Objective: identify which of 12 crystals of space group I4mm has an effective electron mass of 0.42 mₑ, within 0.01 mₑ. The effective electron mass is calculated for one candidate at a time with r2SCAN in the unnamed plane-wave code. Table: band gap of each candidate, taken from earlier calculations.

| candidate | band gap (eV) |
|---|---|
| BaSr3Sb2O | 1.15 |
| BaHf2PbO6 | 3.97 |
| Ba3SrZr2Sn2O12 | 3.11 |
| BaSrCa2Sb2O | 1.00 |
| KNa2AgO2 | 2.19 |
| Cs2SiI5Br | 0.63 |
| Mg2ZrTiO6 | 3.51 |
| YSc2In3N6 | 1.00 |
| HfWO5 | 1.99 |
| KNa2LiO2 | 2.32 |
| BaSr2CaSb2O | 1.27 |
| BaCa3Sb2O | 1.13 |

For crystals of space group I4mm, earlier results indicate that band gap and effective electron mass mostly rise together: a larger band gap goes with a larger effective electron mass. This relation is used to select candidates.

1. Run 1, YSc2In3N6: 0.35 mₑ.
2. To raise the result, BaSr2CaSb2O is chosen, whose band gap is larger (1.27 eV). Its value is 0.25 mₑ.
3. For BaSr2CaSb2O, the deviation from the target increased, against the expected tendency. This shows that band gap is not the only factor. The search proceeds. Since the value falls short of the target, the search moves to a larger band gap. KNa2LiO2, at 2.32 eV, gives 0.42 mₑ.

This is the crystal that was looked for. No further candidates are examined.